The task is to find, among 13 crystals of two elements, one whose density is 2.8 g/cm³ to within 0.3 g/cm³. Each candidate is calculated separately with EAM in LAMMPS 22 Jul 2025. The mean atomic mass of every candidate is already known and is listed below.

```
candidate  structure  mean atomic mass (u)
Ni2Au           C2/m                104.79
TiAl4           C2/m                 31.16
Ta8Pd         I4/mmm                172.67
NiAg9          P-6m2                102.95
Pd5Mo          P-62m                104.68
FeMo       CsCl type                 75.90
Ag6Au            R-3                120.60
Co3Cu5         P-6m2                 61.82
Zr2Al         I4/mcm                 69.81
Cu7Pd          Fm-3m                 68.91
Co2Pd           Immm                 74.76
NiPd          P4/nmm                 82.56
Al3Cu5         P-6m2                 49.83
```

Earlier results for crystals of two elements show that those with a higher mean atomic mass mostly have a higher density. This guides the choice.

Our first choice is Co2Pd, and its density is 9.9 g/cm³. To bring the value down, we pick a crystal whose mean atomic mass is lower: TiAl4, at 31.16 u. The result is 3.0 g/cm³. This is the crystal we were looking for, so the search ends here.